The question here is at which strain along [001] under uniaxial stress the transverse strain of Ta2NbVO10 (Pm) reaches −0.256 %, within 0.060 %. I answer it with calculations using SevenNet-l3i5 in SevenNet. For reference, the settings that can be run are -1.5, -0.75, +0.75 and +1.5 %. Values in between cannot be computed directly.

First run: at +1.5 %, the value is −0.561 %.

The value so far is too low. Since a crystal that is stretched in one direction usually shrinks across it, the next run moves to +0.75 %, which gives −0.283 %.

The result is within the tolerance, so no further runs are needed. The search took two runs in total.